Question: at which thickness of a film with (001) faces does the mean nearest-neighbour distance of ScSe (rock salt) reach 2.658 Å, within 0.001 Å? We answer this with PBEsol calculations in Quantum ESPRESSO. Runs are only possible at 5.4, 10.8, 16.2 and 21.6 Å.

The search begins at 10.8 Å, with a result of 2.682 Å. The value is above the target. To find the direction, a second run is made at 21.6 Å. The result is 2.658 Å. This value is close enough to the target of 2.658 Å. The search took two runs.